At which share of In replaced by Bi does the mean nearest-neighbour distance of InAgO2 (R-3m) come to 2.1349 Å, within 0.0020 Å? This is answered with calculations using SevenNet-0 in SevenNet. The choice is limited to 0, 33.3, 66.7 and 100 %, because runs were possible only at these settings.

The first run, at 100 %, gives 2.1715 Å. With the first run at the limit of the range and its value too high, only the settings on the far side were left to try. 66.7 % came next and gave 2.1589 Å.

The last two runs give a linear estimate of about 3 %. The nearest setting to this is 0 %, where the result is 2.1354 Å. The difference from the target is within the tolerance, and the search was complete after three runs.

The runs described so far are summarised below in the order in which they were made.

| share replaced (%) | mean nearest-neighbour distance (Å) |
|---|---|
| 100 | 2.1715 |
| 66.7 | 2.1589 |
| 0 | 2.1354 |